Task: find the biaxial strain in the (010) plane at which the density of Ti3CN2 (Immm) reaches 5.478 g/cm³, within 0.020 g/cm³. Calculations use GFN1-xTB in tblite. The available settings are limited to -2.4, -1.2, 0, +1.2 and +2.4 %, and no runs are possible in between.

At 0 %, the first calculation yields 5.396 g/cm³. The result so far is too low, and stretching a crystal usually lowers its density. On that basis the search continues with −1.2 %, which returns 5.470 g/cm³. The search ends here, since the result is close enough to the target. Total: two runs.